Biaxial strain in the (111) plane as a control on the volume per atom of LaAlO3 (cubic perovskite)

Using PBE+D4 in VASP, the biaxial strain in the (111) plane is varied until the volume per atom of LaAlO3 (cubic perovskite) lies within 0.03 Å³ of 10.65 Å³. The available settings were limited to -2, -1, 0, +1 and +2 %.

A first run is made at 0 % and gives 10.84 Å³. It is known that stretching a crystal usually gives it more volume. With the current value too high, this points to -2 %, and the result there is 10.51 Å³. Drawing a straight line through the last two results puts the target at about -1.2 %. Of the available settings, -1 % is nearest, and it gives 10.67 Å³. Here the target of 10.65 Å³ is met within the tolerance, after three runs in total.